We seek the biaxial strain in its plane for which the mean nearest-neighbour distance of BN (single layer) equals 1.4928 Å within 0.0020 Å. The calculations are done with PBE using GPAW 26.7.0. Runs were possible only at the settings 0, +1, +2 and +3 %.

Run one is at 0 %, with a result of 1.4500 Å. The value obtained so far is too low. Since stretching a crystal usually moves its atoms apart, the search moves to +1 %. This run gives 1.4645 Å. A linear estimate from the last two points puts the target near +3.0 %. We run at +3 %, the closest setting available. The result is 1.4935 Å. The tolerance is met, and the search stops after three runs.